The problem is to find which of 12 crystals of two elements has a density of 7.196 g/cm³, within 0.500 g/cm³. The density is calculated with PET-OMAD-S in UPET 0.3.1, for one candidate at a time.

The table below gives the mean atomic mass of every candidate, which is known beforehand.

| candidate | structure | mean atomic mass (u) |
|---|---|---|
| PdS2 | Pa-3 | 56.8 |
| Ta3Mo | P4/mmm | 159.7 |
| TaPd | P4/nmm | 143.7 |
| Cu2Pt | P2_1/m | 107.4 |
| Na2Te | antifluorite | 57.9 |
| Zr2Cu | I4/mmm | 82.0 |
| FeSe2 | Pnnm | 71.3 |
| ZnCl2 | Pna2_1 | 45.4 |
| Ni3O2 | R-3m | 41.6 |
| Al4Pt | I4/mmm | 60.6 |
| Si2C | C2/m | 22.7 |
| MgS2 | R-3m | 29.5 |

The choice is guided by a tendency seen in earlier results for crystals of two elements: a higher mean atomic mass mostly goes with a higher density. The first candidate is Na2Te. Its density comes out as 3.021 g/cm³. The result falls short of the target. We therefore turn to Cu2Pt, whose mean atomic mass is higher at 107.4 u, and obtain 14.029 g/cm³. Assuming a straight-line relation between the last two results, we arrive at a mean atomic mass of about 76.7 u. Taking Zr2Cu, at 82.0 u the nearest remaining, we find 7.269 g/cm³. The value is within the tolerance of the target, and this crystal is the one sought.